# Setting the lattice parameter b of PtSnSe2S2 (single layer): a search over share of Se replaced by Te

At which share of Se replaced by Te does the lattice parameter b of PtSnSe2S2 (single layer) reach 6.338 Å, within 0.008 Å? This is answered with PBEsol calculations in GPAW. Runs are available only at 0, 25, 50, 75 and 100 %.

The first run, at 75 %, gives 6.448 Å. The result exceeds the target, but one point does not fix the direction. Second run at 50 %: 6.399 Å. A straight line through the last two runs reaches the target at about 19 %. The nearest available setting, 25 %, gives 6.362 Å. From a straight line through the two latest results, the target is expected near 9 %. At 0 %, the nearest setting available, the result is 6.321 Å. Result: no suitable setting. The target, 6.338 Å, is bracketed by 0 % and 25 %, which are adjacent among the available settings. Neither is within tolerance. The nearest value, 6.321 Å, comes from 0 %. Interpolating linearly gives about 10 %.